Adjusting biaxial strain in the (0001) plane to reach a specified volume per atom in Ga2InN3 (P3m1)

Which biaxial strain in the (0001) plane gives Ga2InN3 (P3m1) a volume per atom of 13.07 Å³, to within 0.03 Å³? This is determined by calculations with PBEsol in VASP 6.6.1. The available settings are 0, +1, +2 and +3 %, and runs at any other setting are not possible.

At 0 %, the result is 12.70 Å³. The current value is too low. Since stretching a crystal usually gives it more volume, the next run uses +1 %, which gives 12.88 Å³.

A linear estimate from the last two runs puts the target near +2.1 %. The next run is at +2 %, the closest setting available, and gives 13.06 Å³. This matches the target within tolerance. Three runs in total.